The question addressed here is what strain along [010] under uniaxial stress gives SiGeN2O (Cm) a mean nearest-neighbour distance of 1.7157 Å, allowing a deviation of 0.0006 Å. It is answered by calculations with CHGNet 0.3.0+D3(BJ) in the chgnet package. Runs can be carried out at -3, -1.5, 0, +1.5 and +3 % and at no other settings.

A first calculation at −1.5 % gives a value of 1.7129 Å. So far the value is too low. It is known that stretching a crystal usually moves its atoms apart. The search therefore continues with +1.5 %, and the result is 1.7185 Å. Fitting a straight line to the two most recent points suggests about 0.0 %. The closest setting that can be used is 0 %, where the result is 1.7157 Å. This result is close enough to the target, within the stated tolerance, and the search ends at this point.